Which of 12 crystals that contain antimony has a density of 3.83 g/cm³, within 0.10 g/cm³? We calculate the density one candidate at a time with PET-OMAD-S in UPET 0.3.1. We already have the mean atomic mass for all candidates, as listed below.

| candidate | structure | mean atomic mass (u) |
|---|---|---|
| Al6SbAs2P3 | P3m1 | 44 |
| Al2InBSb4 | P3m1 | 83 |
| In5SbAs4 | Imm2 | 100 |
| Al4SbAs3 | P-43m | 57 |
| AlGa2InSb4 | Cm | 96 |
| B4SbAs2P | Pmm2 | 43 |
| AlGa3Sb3P | Pm | 79 |
| OsSbS | P2_1/c | 115 |
| Al2In2SbP3 | Cmm2 | 62 |
| Al2SbP | P4/mmm | 52 |
| K4Mg4SbP3 | I4mm | 39 |
| Ga2In4Sb3As3 | P3m1 | 99 |

Earlier results for crystals that contain antimony show that those with a higher mean atomic mass mostly have a higher density, which helps choose where to look next.

We start with Al6SbAs2P3, which gives a density of 3.23 g/cm³.

Below the target. Al4SbAs3 has a higher mean atomic mass, 57 u, and gives 3.87 g/cm³.

This is the crystal we were looking for, so the search stops here.